### Matching a wanted minimum optical phonon frequency with one of the crystals of space group I-4m2

Here the search runs over crystals, not settings: 9 crystals of space group I-4m2, each calculated in turn with r2SCAN in VASP 6.6.1, until one has a minimum optical phonon frequency of 44.8 cm⁻¹ within 2.0 cm⁻¹.

We already have the mean atomic mass for all of them, as listed below.

```
candidate   mean atomic mass (u)
AlIn4P5                       64
Lu2H2C                        73
Mg3Be2Se4S                    44
B3AsP2                        28
AlIn2Sb3                     104
GeSn                          96
AlIn4As5                      86
AlIn4Sb5                     110
GaIn2As3                      87
```

Earlier results show a rule for crystals of space group I-4m2: if the mean atomic mass is higher, the minimum optical phonon frequency is mostly lower. The choice follows this rule.

We start with AlIn4P5. Its minimum optical phonon frequency comes out as 57.2 cm⁻¹. The result is above the target, so we move to a higher mean atomic mass. The crystal Lu2H2C, at 73 u, gives 96.1 cm⁻¹. This is a step in the wrong direction: Lu2H2C breaks the rule of thumb. More than mean atomic mass matters here, and we keep looking. To come down, we choose GeSn, whose mean atomic mass is higher, at 96 u. Its result is 44.5 cm⁻¹. This is the crystal we were looking for.